Adjusting share of Cl replaced by Br in Mg2PCl (P-6m2) until the band gap matches the target

I want to find the share of Cl replaced by Br at which the band gap of Mg2PCl (P-6m2) reaches 2.563 eV, within 0.020 eV, using PBE0@PBE calculations in GPAW. All geometries come from an earlier relaxation with PBEsol. The settings open to me are 0, 33.3, 66.7 and 100 %, and nothing else.

I started at 66.7 % and got 2.419 eV.

That is too low, and one run does not tell me which way to go, so I made a second run at 0 %. It gives 2.729 eV.

The last two runs, joined by a straight line, point to about 36 %. The closest I can take is 33.3 %, which gives 2.564 eV.

Good enough: the result is within tolerance, and I made three runs in total.